## Finding the biaxial strain in the (001) plane that gives Al4In4SbAs7 (Pm) a target in-plane stress

We want to find the biaxial strain in the (001) plane at which Al4In4SbAs7 (Pm) has an in-plane stress of 0.42 GPa, to within 0.08 GPa, using PBE in VASP. Only the settings -1, -0.5, +0.5 and +1 % are available for runs, so the search is limited to these.

The first run, at -0.5 %, gives -0.41 GPa. Our current value is too low. Physics points the way here: more stretching needs more tensile stress. Following that, we moved to +1 % and obtained 0.81 GPa.

Drawing a straight line through the last two results puts the target near +0.52 %, so we run at +0.5 %, the closest setting available, and get 0.42 GPa. With that, the result sits within the tolerance of the target, and the search closes after three runs.